Screening crystals that contain tin for a required volume per atom

This search covers 14 crystals that contain tin. The goal is a volume per atom of 25.51 Å³ within 0.80 Å³, and candidates are calculated one after another using LDA in SIESTA 5.4.2.

We already have the mean atomic mass for all candidates, as listed here.

| candidate | mean atomic mass (u) |
|---|---|
| Ge2Sn3Pb3C4 (P3m1) | 98 |
| ZrSi4Sn3S2O14 (Pm) | 35 |
| Mg4GeSn (P4/mmm) | 48 |
| BaSn2Sb2 (P-3m1) | 124 |
| HfGeSn2P4 (Cm) | 77 |
| SiSn (R3m) | 73 |
| SiSn7 (I-42m) | 107 |
| SiGeSn3C3 (P3m1) | 62 |
| NiAgPdSn (P3m1) | 98 |
| Cu3PtSn4 (P2/m) | 108 |
| Cu3Sn (P-6m2) | 77 |
| Sr2HfSnO6 (P4/m) | 57 |
| Ge7Sn (Amm2) | 78 |
| GeSn9 (R3m) | 114 |

In earlier results for crystals that contain tin, candidates with a higher mean atomic mass mostly showed a larger volume per atom. That trend guides the selection here.

Run 1: HfGeSn2P4, giving 24.62 Å³. To bring the value up toward the target, we try a higher mean atomic mass. Ge2Sn3Pb3C4, at 98 u, gives 21.06 Å³. Ge2Sn3Pb3C4 did not follow the rule of thumb and moved the result away from the target. We continue, keeping in mind that mean atomic mass is not the whole story. To bring the value up toward the target, we try a higher mean atomic mass. GeSn9, at 114 u, gives 33.12 Å³. A straight line through the last two results suggests a mean atomic mass near 104 u. SiSn7, at 107 u, is the nearest remaining candidate and yields 25.36 Å³. That result is within the tolerance, so this crystal is the one sought.